Using PBEsol in VASP, we determine the biaxial strain in the (11-20) plane at which LaAlO3 (R-3c) attains a mean nearest-neighbour distance of 2.0366 Å, to within 0.0010 Å. We compute this quantity only at 0, +1, +2 and +3 %.

The first run, at 0 %, gives 2.0158 Å. Because stretching a crystal usually moves its atoms apart and the present value is too low, we choose +2 % as the next setting. It gives 2.0294 Å. A linear estimate from the last two runs puts the target near +3.1 %, so we run at +3 %, the closest available setting, and obtain 2.0371 Å. The result meets the tolerance, and no further runs are needed.